### Finding a target volume per atom among crystals of space group C2/m

Starting from 10 crystals of space group C2/m, candidates were calculated one by one with PBEsol in the unnamed code to find one with a volume per atom of 12.271 Å³, within 0.700 Å³.

The following table lists the mean atomic mass of each candidate, which was known before any calculation.

```
candidate   mean atomic mass (u)
In2Te                        119
CoCu4                         63
TaNbV2C4                      53
Hg8Te4Se3S                   149
Na2Ag7P3                      74
MgNb2O6                       34
Co5Si3Ge2                     52
SnPb3Se4                     132
Sc2InCu3O6                    41
Zr2Nb2ReW                    123
```

Earlier results for crystals of space group C2/m showed that those with a higher mean atomic mass mostly had a larger volume per atom. This guided the choice of candidates.

Hg8Te4Se3S was taken as the first candidate. Its volume per atom was 24.583 Å³. The result was above the target, and the next candidate was chosen with a lower mean atomic mass. This was Na2Ag7P3 (74 u), which gave 28.527 Å³. Na2Ag7P3 did not follow the rule of thumb, and its result lay further from the target. The mean atomic mass was thus not all that counted, and the search went on. Being too high, this pointed to a crystal with a lower mean atomic mass. The choice was MgNb2O6, with 34 u, and it gave 12.323 Å³. This was the crystal that had been looked for, and the search ended after three runs.